Which of the crystals that contain germanium has the wanted mean nearest-neighbour distance

This search goes through 11 crystals that contain germanium to find one whose mean nearest-neighbour distance is 2.359 Å, within 0.030 Å. Candidates are run one at a time with PBEsol in VASP. To guide the choice, here is the mean atomic mass of every candidate, known before the search.

| candidate | mean atomic mass (u) |
|---|---|
| HgGeO3 (R-3c) | 64.24 |
| V2SiGe (Pmmm) | 50.65 |
| Cd4Si3GeAs4P4 (P1) | 64.38 |
| MgGe2SnN4 (Cm) | 43.04 |
| NiPt6Ge (P4/mmm) | 162.73 |
| Ge8Te7S (Pmmm) | 94.14 |
| MgGa2GeN4 (I-4) | 36.55 |
| Ge2SnS3 (I4/mmm) | 60.02 |
| Si10GeSn (Pm) | 39.35 |
| TiGe3O8 (P-43m) | 32.81 |
| Si2GeSnO8 (Imm2) | 31.29 |

The search is guided by a trend seen in earlier results for crystals that contain germanium. Those with a higher mean atomic mass mostly also have a larger mean nearest-neighbour distance.

1. We start with MgGe2SnN4, which gives 1.909 Å.
2. The target lies above this result, so the search continues with Ge8Te7S, which has a higher mean atomic mass of 94.14 u. It yields 2.871 Å.
3. From a straight line through the last two points, the target should lie near a mean atomic mass of 66.94 u. Among the remaining candidates, Cd4Si3GeAs4P4 (64.38 u) is closest, and it yields 2.360 Å.

Since this matches 2.359 Å within the tolerance, the search ends with this crystal.